**The biaxial strain in the (001) plane that gives BaSrRu2O6 (Imm2) a chosen volume per atom**

The task is to find a biaxial strain in the (001) plane for BaSrRu2O6 (Imm2). At that biaxial strain in the (001) plane, the volume per atom should be 13.344 Å³, within 0.020 Å³. Calculations with MACE-MPA-0 in MACE 0.3.16 answer this. The settings at which a calculation may be performed are restricted to 0, +0.8, +1.6 and +2.4 %.

The first run is at 0 %. It gives 13.008 Å³. So far the result was too low. It is known that stretching a crystal usually gives it more volume. That pointed to +0.8 % as the next setting. The run gave 13.115 Å³. The last two runs give a straight line. That line hits the target at roughly +2.51 %. So the next run is at +2.4 %. It yields 13.334 Å³. This is within the tolerance. The search ends here.